Consider WO3 (Pbcn). Calculations with r2SCAN in the unnamed plane-wave code are used to find the pressure at which its volume per atom equals 12.175 Å³, to within 0.090 Å³. The setting cannot be varied freely here, because results can be obtained at 0, 4, 8 and 12 GPa and at no other values.

We begin at 0 GPa and obtain 13.467 Å³. So far the value is too high. Since pressure lowers the volume per atom, the next setting should lie on the side that corrects this, and we therefore try 8 GPa, which gives 12.138 Å³. That is close enough to 12.175 Å³ to meet the tolerance, and the search is therefore finished.